### A search among crystals of space group P2/m for a given minimum direct gap

The target is a minimum direct gap of 1.62 eV, within 0.10 eV. There are 13 crystals of space group P2/m to choose from. Each is calculated in turn with HSE06@PBE in GPAW. The structures used here were relaxed with PBE+D3(BJ) before these calculations were made.

The table below gives the mean atomic mass of each candidate, which is already known.

\begin{tabular}{lr}
\hline
candidate & mean atomic mass (u) \\
\hline
ZrSeS & 67 \\
LiGaH4O4 & 14 \\
CaCdH4O4 & 22 \\
HfSn3S8 & 66 \\
InAgH4O4 & 29 \\
MgPb3I8 & 138 \\
GeSnS4 & 53 \\
TaBiBr8 & 103 \\
BiSbTe3 & 143 \\
TaAsBr8 & 90 \\
Ga2Te2ICl & 93 \\
WMoTeSe3 & 107 \\
GaAgH4O4 & 25 \\
\hline
\end{tabular}

For crystals of space group P2/m, earlier results link the mean atomic mass and the minimum direct gap. A higher mean atomic mass mostly means a smaller minimum direct gap. The choice of candidates follows this rule. The search begins with GeSnS4. Its minimum direct gap is 1.76 eV. Too high. A crystal with a higher mean atomic mass is next. HfSn3S8 has 66 u and gives 1.65 eV. The result is close enough to the target of 1.62 eV. This crystal is the answer, found after two runs.